At what pressure does the change in volume per atom of ThFe2 (cubic Laves) reach -6.377 %, to within 0.400 %? We answer this with calculations using r2SCAN in the unnamed plane-wave code. We can carry out runs at 3, 6, 9 and 12 GPa and at no other settings.

We begin at 9 GPa and obtain -7.716 %. This is too low, and a single run does not tell us which way to go. A second run at 12 GPa gives -9.629 %. A linear estimate from the last two runs puts the target near 6.9 GPa. The nearest setting we can use is 6 GPa, and it gives -5.508 %. No available setting meets the tolerance. The neighbours 6 GPa and 9 GPa bracket -6.377 %, yet both miss it by too much. The best we can offer is 6 GPa, which gives -5.508 %. Interpolating linearly between them puts the target at roughly 7.2 GPa.